Task: find which of 13 crystals of space group P-6m2 has an elastic constant C11 of 655 GPa, within 20 GPa. The elastic constant C11 is calculated for one candidate at a time with MACE-MPA-0 in MACE 0.3.16. Starting point: mean nearest-neighbour distance per candidate, from earlier calculations.

```
candidate	mean nearest-neighbour distance (Å)
Co2Ni2SiGe	2.331
NiPtIr6	2.694
W2MoN3	2.168
Cr3Fe3Ge2	2.451
Mg3BiAs2P	2.612
Pd4SiGe	2.569
NiPd2RuGe2	2.517
Sc2Zr2GaIn	2.914
HfNb3C2N2	2.231
La2GaInNi8	2.537
Mn4Bi3As	2.738
TaVBe2C2	1.953
Sc2Se2S	2.633
```

The choice of candidates follows a trend seen earlier for crystals of space group P-6m2. Where the mean nearest-neighbour distance is larger, the elastic constant C11 is mostly lower.

Sc2Se2S is calculated first and gives 96 GPa.

Below target. The next candidate, TaVBe2C2, has a smaller mean nearest-neighbour distance of 1.953 Å and returns 661 GPa.

The search ends here with this crystal. Total: two runs.